The strain along [001] under uniaxial stress at which AgMo5 (P2/m) attains a density of 10.10 g/cm³, within 0.01 g/cm³, is sought through calculations with PBE in VASP 6.6.1. Values exist only at -2, -1, 0, +1 and +2 %, with no intermediate settings.

Initially, at -1 %, the value is 10.13 g/cm³.
The value so far is too high. Since stretching a crystal usually lowers its density, the next run uses +1 %, which gives 10.07 g/cm³.
By a straight line through the two latest runs, the target lies at about 0.0 %, so 0 % is next, giving 10.10 g/cm³.
As this lies within the tolerance, no further runs are needed. The search took three runs.